Matching the bulk modulus to a target across crystals of space group Cm that contain nitrogen

The goal is a bulk modulus of 174 GPa, to within 9 GPa, among 11 crystals of space group Cm that contain nitrogen. Candidates are calculated one after another with SevenNet-l3i5 in SevenNet. Earlier calculations give the following formation energies for the candidates.

```
candidate      formation energy (eV/atom)
ZrTa2CN2                          -0.8971
ZrHfTa4Nb6N12                     -1.1990
AlGa5P3N3                         -0.3210
Zr2HfTiN4                         -1.6517
Y3Sc2InN6                         -1.4291
Hf3Nb4C3N4                        -1.0974
Al2In4Sb3N3                       -0.0010
Hf2SiGe3N8                        -0.5658
AlGa5N6                           -0.6643
Ta3Nb4VN8                         -1.0880
Al6PN5                            -1.1319
```

Earlier results for crystals of space group Cm that contain nitrogen show that those with a higher formation energy mostly have a lower bulk modulus. This guides the choice of candidates.

Hf3Nb4C3N4 comes first and gives 256 GPa. Since that is too high, AlGa5N6, with a higher formation energy of -0.6643 eV/atom, is next. Result: 176 GPa. This crystal is the one sought, and the search ends here.